### Matching a target density of states near the Fermi level within a set of crystals that contain lanthanum

Which of 9 crystals that contain lanthanum has a density of states near the Fermi level of 0.48 states/eV per atom, within 0.02 states/eV per atom? We calculate the density of states near the Fermi level with PBEsol in FLEUR MaX-R8.1, one candidate at a time. These calculations start from structures relaxed with r2SCAN.

For every candidate, we already know the mean atomic mass:

```
candidate           mean atomic mass (u)
LaS (rock salt)                     85.5
LaPb3 (Cu3Au type)                 190.1
La2TiRuO6 (P4/mmm)                  52.3
LaNi2Si2 (I4/mmm)                   62.5
La3In (Cu3Au type)                 132.9
LaPd3B (Pm-3m)                      93.8
LaInAg2 (Heusler)                  117.4
LaGa2Pd2 (I4/mmm)                   98.2
LaB6 (Pm-3m)                        29.1
```

For crystals that contain lanthanum, a higher mean atomic mass mostly means a higher density of states near the Fermi level. We use this to choose the next candidate.

We calculate La3In first. It gives 1.49 states/eV per atom. Since the result is too high, we choose a crystal with a lower mean atomic mass. This is La2TiRuO6, at 52.3 u. Its result is 0.28 states/eV per atom. A straight line through the last two results puts the target at a mean atomic mass of about 65.6 u. Of the remaining candidates, LaNi2Si2 comes nearest (62.5 u). It gives 0.81 states/eV per atom. Result: no match. By the search rule and the data so far, the mean atomic mass should lie between 52.3 u and 62.5 u. The remaining candidates all fall outside this range. Closest result: La2TiRuO6, with 0.28 states/eV per atom.